Search over strain along [010] under uniaxial stress for a specified density of GaAlSb2 (Cm)

We require the strain along [010] under uniaxial stress that brings the density of GaAlSb2 (Cm) to 4.834 g/cm³ (tolerance 0.005 g/cm³). Runs were made with UPET at the PET-OMat-S+D3(BJ) level. Only the settings -1.5, 0, +1.5 and +3 % are available for calculation.

The initial run was made at -1.5 % and gave 4.911 g/cm³. Because stretching a crystal usually lowers its density, a value that is too high points towards 0 %. That setting is run next and yields 4.872 g/cm³. A straight line through the last two runs suggests +1.5 %. The nearest setting that can be used is +1.5 %, giving 4.837 g/cm³. The value falls within tolerance, which concludes the search after three runs.